## Finding the biaxial strain in the (110) plane that gives Ba2Hf3PbO9 (P4/mmm) a chosen in-plane stress

For Ba2Hf3PbO9 (P4/mmm), the question is which biaxial strain in the (110) plane brings the in-plane stress to −2.515 GPa within 0.500 GPa. Calculations with PET-OMat-S in UPET were used to find out. For this part of the report, the only settings that could be modelled were -1.5, -0.75, +0.75 and +1.5 %.

The first run, at +1.5 %, gives 4.492 GPa. It is known that more stretching needs more tensile stress. As the result up to this point was too high, this pointed towards −0.75 %, which gave −2.419 GPa. This is close enough to −2.515 GPa to meet the tolerance, and so the search ended.